This section shows how the pressure needed for a band gap of 1.36 eV in Ga2In3As3P2 (R3m) can be found by calculation. We accept a deviation of 0.01 eV and use PBE0 in VASP. The geometry of each crystal was fixed in advance by a relaxation with r2SCAN. The available settings are limited to 0, 1, 2 and 3 GPa, and the answer must be sought among these.

To begin with, we try 2 GPa, and the result is 1.44 eV. We are above the target, and from one result we cannot yet tell the direction. We therefore calculate at 0 GPa as well, with the result 1.28 eV. The last two runs define a straight line, which crosses the target at approximately 1.0 GPa. At the nearest available setting, 1 GPa, we obtain 1.37 eV. The result meets the target of 1.36 eV within the tolerance, and no further runs are needed.